Calculations with PBEsol in CP2K were used to locate the biaxial strain in the (110) plane at which the mean nearest-neighbour distance of K2HF (P4/mmm) came to 2.702 Å, within 0.001 Å. Only the settings 0, +1, +2 and +3 % were available for the calculations.

The search began at +2 %, which gave 2.692 Å.

The value so far was too low, so a second calculation was performed at 0 % to determine the direction. This gave 2.706 Å.

A linear estimate from the last two runs placed the target near +0.6 %. The run at +1 %, the closest available setting, yielded 2.702 Å.

This met the target of 2.702 Å within the tolerance, completing the search after three runs.